The aim is to find, among 11 crystals that contain scandium, one with an effective hole mass of 1.244 mₑ within 0.050 mₑ. Candidates are calculated one by one using PBE in VASP.

The band gap of each candidate is known from earlier calculations and is listed below.

```
candidate           band gap (eV)
YScAl4N6 (Pm)               1.457
ScTaO4 (I4_1/a)             3.751
YScAl8In2N12 (Cm)           2.460
Sc2HfPbO6 (Pmn2_1)          3.146
Sc5InN6 (R32)               1.156
ScAl2BP4 (P3m1)             0.819
ScAl2BN4 (P3m1)             2.364
ScAl2Ga2N5 (P1)             1.909
YScAl3GaN6 (C2)             1.765
Y2Sc2InN5 (R3m)             0.623
Y2Sc3AlN6 (C2)              0.493
```

The search draws on a trend seen in earlier results for crystals that contain scandium, where a larger band gap mostly comes with a larger effective hole mass.

For the first candidate, ScAl2Ga2N5, the result is 0.571 mₑ. As the value falls short of the target, a crystal with a larger band gap is chosen next. This is Sc2HfPbO6, at 3.146 eV, and the result is 1.892 mₑ. A linear estimate from the last two results suggests a band gap of roughly 2.539 eV. The nearest remaining candidate is YScAl8In2N12, at 2.460 eV, which yields 1.512 mₑ. As the value exceeds the target, a crystal with a smaller band gap is chosen next. This is ScAl2BN4, at 2.364 eV, and the result is 1.025 mₑ. After four runs, the workflow stops without finding a suitable crystal. The rule that guided the search, taken together with the values obtained, places the required band gap between 2.364 eV and 2.460 eV. No untried candidate lies within that interval. The nearest value came from ScAl2BN4, with 1.025 mₑ.